We look for the pressure at which the mean nearest-neighbour distance of NbWMoSi6 (Imm2) equals 2.601 Å, allowing a tolerance of 0.001 Å. The answer comes from calculations with r2SCAN in GPAW. For this question, results exist at 0, 2, 4 and 8 GPa only.

We begin at 2 GPa, where the calculation gives 2.608 Å. Because pressure usually brings the atoms closer together, a result that is too high tells us which side to search on. The next run uses 8 GPa and gives 2.588 Å.

The last two results, joined by a straight line, reach the target at about 4.1 GPa. Taking the nearest available setting, 4 GPa, gives 2.601 Å. This meets the target within the tolerance, and the search stops after three runs.